The aim was to find which of 12 crystals of space group Cc that contain nitrogen had a band gap of 3.51 eV, within 0.10 eV. The band gap was calculated for one candidate at a time with PBE in GPAW. All structures were taken from prior relaxations with PBEsol. Known values of the mean atomic mass for the candidates were as follows.

| candidate | mean atomic mass (u) |
|---|---|
| GeCN2O | 25.7 |
| Ge2SnN4 | 45.7 |
| Ge2SiN4 | 32.8 |
| Ga3P2N | 47.5 |
| YAlGaN3 | 37.9 |
| WMoN2 | 77.0 |
| Ga3AlN4 | 36.5 |
| RuWN2 | 78.2 |
| HfSi2N4 | 41.5 |
| AlGaInN3 | 42.3 |
| Ga3Sb2N | 77.8 |
| AlGa2N3 | 34.7 |

Among crystals of space group Cc that contain nitrogen, a higher mean atomic mass had mostly gone with a smaller band gap in earlier results. The search used this as a guide, within crystals of space group Cc that contain nitrogen only.

For Ga3AlN4, the first candidate, the result was 2.56 eV. Too low. A lower mean atomic mass was sought, and GeCN2O, at 25.7 u, gave 4.06 eV. Linear estimate of the mean atomic mass at the target: about 29.7 u. Nearest remaining candidate: Ge2SiN4 (32.8 u). Result: 2.68 eV. Search outcome: no match after three runs. Expected mean atomic mass of the wanted crystal, from the data and the search rule: 25.7 u to 32.8 u. Untried candidates in that range: none. Closest result: GeCN2O, 4.06 eV.